A crystal with a longitudinal speed of sound of 5.161 km/s, within 0.100 km/s, is sought among 13 crystals of space group I-4m2. One candidate at a time is calculated with PBEsol in VASP 6.6.1.

Previous calculations give the volume per atom of all candidates. They are shown in the following table.

| candidate | volume per atom (Å³) |
|---|---|
| Al2GaAs3 | 22.9 |
| Al4GaAs3P2 | 21.8 |
| In5SbAs4 | 29.5 |
| Zn2CdSe3 | 24.3 |
| Ga5SbAs2P2 | 22.7 |
| MgZn2SeS2 | 21.4 |
| Al2InSbP2 | 24.8 |
| Lu2ScInN4 | 12.6 |
| YFeNiSi2 | 14.4 |
| Zn3TeSe2 | 24.2 |
| YScP2O8 | 11.2 |
| In5As2P3 | 26.5 |
| Al5Sb2P3 | 23.7 |

The choice of candidates is guided by earlier results for crystals of space group I-4m2. In these, the longitudinal speed of sound is mostly lower when the volume per atom is larger.

The first candidate is YScP2O8, with a longitudinal speed of sound of 7.870 km/s. Since the value is too high, Zn3TeSe2 is taken next for its larger volume per atom of 24.2 Å³. The result is 4.146 km/s. A linear estimate from the last two results places the target near a volume per atom of 20.7 Å³. The closest remaining candidate is MgZn2SeS2, at 21.4 Å³, which gives 5.130 km/s. The result agrees with the target of 5.161 km/s within the tolerance. This crystal is the one looked for.